Which of 8 crystals that contain oxygen has a density of 5.699 g/cm³, within 0.050 g/cm³? To find out, the density was calculated for one candidate after another with SevenNet-0 in SevenNet 0.13.0. For each candidate, the known mean atomic mass is shown in the table below.

| candidate | mean atomic mass (u) |
|---|---|
| TaNbPb2O6 (P4/mmm) | 78.4 |
| Sr4Zr2SnPbO12 (P4/m) | 52.5 |
| Ba3Ti2SnO9 (P-3m1) | 51.4 |
| InGaZnO4 (R3m) | 44.8 |
| Sc2Al3InCd3O12 (Cm) | 38.8 |
| ZrHfO4 (I-4m2) | 55.6 |
| ZnSnO2 (P3m1) | 54.0 |
| Ca2ZrRuO6 (P4/mmm) | 36.8 |

For crystals that contain oxygen, earlier results suggest that a higher mean atomic mass usually goes with a higher density. This trend helped to decide which candidate to try next. The search started with Ca2ZrRuO6, giving a density of 4.577 g/cm³. As this is too low, a crystal with a higher mean atomic mass was needed, and InGaZnO4, at 44.8 u, gives 6.125 g/cm³. The last two results give a linear estimate of about 42.6 u for the mean atomic mass. Among those left, Sc2Al3InCd3O12 comes nearest at 38.8 u, and its result is 5.201 g/cm³. The closest result obtained was 6.125 g/cm³, for InGaZnO4. According to the trend in the results and the guiding rule, a mean atomic mass between 38.8 u and 44.8 u would be needed, but no candidate left to try had a value in that range, and so the search was brought to an end at this point.